Search over biaxial strain in the (100) plane for the target mean nearest-neighbour distance of ZrHf2TiSe8 (P2)

At what biaxial strain in the (100) plane does the mean nearest-neighbour distance of ZrHf2TiSe8 (P2) reach 2.608 Å, within 0.001 Å? Calculations with rev-vdW-DF2 in VASP were used to find out. Bear in mind that we can only look at -1.6, -0.8, 0, +0.8 and +1.6 %, since those are the settings for which runs can be done here.

The search begins at 0 %, which gives 2.618 Å. The value so far is too high. Since stretching a crystal usually moves its atoms apart, the next setting to try is -0.8 %, which gives 2.613 Å. A straight-line estimate through the last two runs lands at about -1.60 %. Since -1.6 % is the nearest available setting, that was run next, giving 2.608 Å. That meets the target within the tolerance, which ends the search after three runs.

The following table gathers the runs described above, listed in the sequence in which they were made.

```json
[
  {"strain (%)": 0, "mean nearest-neighbour distance (Å)": 2.618},
  {"strain (%)": -0.8, "mean nearest-neighbour distance (Å)": 2.613},
  {"strain (%)": -1.6, "mean nearest-neighbour distance (Å)": 2.608}
]
```